Target: a Fermi velocity of 8.094 ×10⁵ m/s ± 0.020 ×10⁵ m/s for WMo (Cmmm). The setting varied is biaxial strain in the (010) plane, and each run is an LDA calculation in GPAW. The available settings are limited to 0, +1.5, +3 and +4.5 %.

Starting at 0 %, the value obtained is 8.130 ×10⁵ m/s. The first run used a setting at one end of the available range, and its value was too high. Only settings on one side therefore remain, and the next is +3 %, which gives 7.891 ×10⁵ m/s. As the target is bracketed by 0 % and +3 %, a calculation at the intermediate setting +1.5 % follows, giving 8.080 ×10⁵ m/s. The result falls within the tolerance, which completes the search.